# Search among films with (110) faces that contain tellurium for a target ionisation energy

Among 13 films with (110) faces that contain tellurium, the search looks for an ionisation energy of 5.216 eV, allowing 0.060 eV. Each candidate is calculated separately with r2SCAN in VASP. Earlier calculations give the band gap of each candidate:

```
candidate	crystal structure	film	band gap (eV)
Cd2TeSe(110)	–	9 Å, Te at the surface	1.6
Cd3TeSe2(110)	Cmc2_1	4.3 Å	2.6
Cs2Te3(110)	Cmc2_1	20.6 Å	0.9
SrTe(110)	–	9 Å, Sr at the surface	2.0
TiRuTe(110)	half-Heusler	8.6 Å	0.4
Mg3Te2Se(110)	–	12 Å, Se at the surface	1.1
AgInTe2(110)	I-42d	9.1 Å	1.4
MgTe2(110)	Pa-3	5.0 Å	1.3
Pb2TeSe(110)	P4mm	9.5 Å	0.9
GaCuTe2(110)	I-42d	6.4 Å	0.6
MgPb2Te2Se(110)	I4mm	12.6 Å	0.9
ThBaTe4(110)	C2/m	11.4 Å	1.5
SrPbTe2(110)	–	9 Å, Pb at the surface	1.1
```

For films with (110) faces that contain tellurium, earlier results link a larger band gap to a higher ionisation energy in most cases. Candidates are chosen with this in mind. The search starts with Mg3Te2Se(110), which gives 4.694 eV. The result falls short of the target. Next comes Cd2TeSe(110), whose band gap is larger at 1.6 eV. Result: 5.535 eV. A straight line through the last two results puts the target at a band gap of about 1.4 eV. Of the remaining candidates, AgInTe2(110) comes nearest (1.4 eV) and gives 5.400 eV. This is too high, so the next candidate has a smaller band gap: MgTe2(110), with 1.3 eV. It gives 5.218 eV. With this result inside the tolerance, the crystal is identified and the search is complete after four runs.